Finding the pressure that gives Hf2TaVSi4 (Pmmm) a desired mean nearest-neighbour distance

To find out which pressure gives Hf2TaVSi4 (Pmmm) a mean nearest-neighbour distance of 2.5667 Å, within 0.0020 Å, we carry out a series of r2SCAN calculations in VASP 6.6.1. Calculations are available only at the following settings: 0, 3, 6 and 12 GPa.

Starting at 0 GPa, the result is 2.5879 Å.

With the result too high, we can rely on a simple physical fact: pressure usually brings the atoms closer together. The setting that this suggests next is 6 GPa, and it gives 2.5655 Å.

With that, the target is met within the tolerance, and the search ends.

For reference, an interpolation between the runs gives about 5.68 GPa for exactly 2.5667 Å.